The question addressed here is which of 10 crystals that contain germanium reaches a minimum direct gap of 1.178 eV, allowing a deviation of 0.200 eV. Candidates were calculated singly with PBE in ABINIT 10.8.3.

The mean nearest-neighbour distance of each candidate is known from earlier calculations and is listed in the table below.

```
candidate                  mean nearest-neighbour distance (Å)
Ti2GeO6 (C2)                                              1.78
RbGeI3 (cubic perovskite)                                 3.24
SiGeO4 (Pnc2)                                             1.80
SiGe (R-3m)                                               2.39
SiGeO4 (P2_1/c)                                           1.79
GeSnO4 (Pnc2)                                             1.91
Sc2SiGeO7 (Cm)                                            1.76
Zr2GeO6 (C222)                                            1.85
Si3Ge3N8 (R3)                                             1.78
SiGe (wurtzite)                                           2.42
```

Among crystals that contain germanium, a larger mean nearest-neighbour distance has in earlier results mostly gone together with a smaller minimum direct gap, and the search makes use of this.

The value obtained for Zr2GeO6, the starting candidate, is 4.648 eV.

To lower the result, a candidate with a larger mean nearest-neighbour distance is needed. RbGeI3, at 3.24 Å, gives 0.579 eV.

As the result falls short of the target, the search moves to a smaller mean nearest-neighbour distance. The next candidate, SiGe (wurtzite) (2.42 Å), yields 0.385 eV.

The result for SiGe (wurtzite) does not follow the expected trend and moves away from the target. The mean nearest-neighbour distance is therefore only a partial guide, and further candidates are considered. To raise the result, a candidate with a smaller mean nearest-neighbour distance is needed. SiGe (R-3m), at 2.39 Å, gives 0.830 eV.

The next candidate is GeSnO4, selected for its smaller mean nearest-neighbour distance of 1.91 Å, since the previous value was too low. Its result is 1.131 eV.

This is the crystal that was looked for, and the search concludes after five runs.